## A crystal with a chosen transverse speed of sound among crystals of two elements

Among 12 crystals of two elements, the task is to find one with a transverse speed of sound of 2.835 km/s, within 0.060 km/s. Candidates were run with PBEsol in Quantum ESPRESSO, one by one. The table below gives the mean atomic mass of each candidate, which is known beforehand.

| candidate | mean atomic mass (u) |
|---|---|
| In2Ru (Fddd) | 110 |
| Al3Ag (P-6m2) | 47 |
| InP (zinc blende) | 73 |
| MgTe (zinc blende) | 76 |
| YGa (Cmcm) | 79 |
| NiCu (P4/mmm) | 61 |
| InAu2 (I4/mmm) | 170 |
| MgCd3 (Cu3Au type) | 90 |
| PdS (P4_2/mmc) | 69 |
| TaMo (CsCl type) | 138 |
| TiGa (P4/mmm) | 59 |
| Pt3Pb (Cu3Au type) | 198 |

For crystals of two elements, previous calculations suggest a simple rule: where the mean atomic mass is higher, the transverse speed of sound is mostly lower. The next candidate is picked accordingly. The search begins with In2Ru, which gives 2.303 km/s. That is too low, so a crystal with a lower mean atomic mass comes next: InP, with a mean atomic mass of 73 u. It gives 2.594 km/s. The value falls short, which points to a crystal with a lower mean atomic mass. Next is TiGa (59 u), giving 3.415 km/s. A linear estimate from the last two results points to a mean atomic mass near 69 u. The closest remaining candidate is PdS, at 69 u, which yields 1.791 km/s. A straight line through the last two results puts the target at a mean atomic mass of about 63 u. Of the crystals left, NiCu comes nearest (61 u), and it gives 2.809 km/s. The search is finished: this is the crystal that was sought, found after five runs.